### Selecting among crystals that contain niobium by density of states near the Fermi level

Among 13 crystals that contain niobium, the search looks for one with a density of states near the Fermi level of 1.900 states/eV per atom, within 0.050 states/eV per atom. Each candidate is calculated separately with PBE in Quantum ESPRESSO 7.5.

For each candidate, the mean nearest-neighbour distance is already known from earlier calculations:

```
candidate,structure,mean nearest-neighbour distance (Å)
NbV,CsCl type,2.743
Nb3Ir,Pm-3n,2.657
NbMnO4,I-4m2,2.000
CaZrNbPbO6,F-43m,2.199
TaNbCoRu5,Pmm2,2.700
Ba2HfNbO6,P4/mmm,2.245
TiNbMo2,Imm2,2.718
NbAl6Mo,P-6m2,2.776
TiNb2CN2,P-6m2,2.206
Nb3Ga,Pm-3n,2.667
TiTa3NbC5,R3m,2.219
NbPbO3,cubic perovskite,2.211
Nb4CN3,Cmmm,2.191
```

Earlier results for crystals that contain niobium show that those with a larger mean nearest-neighbour distance mostly have a higher density of states near the Fermi level. The search uses this to choose the next candidate. The search starts with Nb4CN3, which gives 0.413 states/eV per atom. The result is too low, so the next candidate has a larger mean nearest-neighbour distance: NbV, with 2.743 Å. It gives 1.874 states/eV per atom. The result is close enough to the target, and the search stops at this crystal.